This search aims to find the strain along [0001] under uniaxial stress at which Ga3In4As6P (R3m) attains a volume per atom of 25.813 Å³, to within 0.010 Å³, using PBEsol calculations in SIESTA. Because the runs could be performed only at -1.5, -1, -0.5 and 0 %, the search for the wanted value is restricted to these settings.

At 0 %, the initial run gives 25.957 Å³.

The value so far was too high. Because stretching a crystal usually gives it more volume, the next run used −1 %, which gave 25.819 Å³. This meets the target of 25.813 Å³ within the tolerance, and the search stops.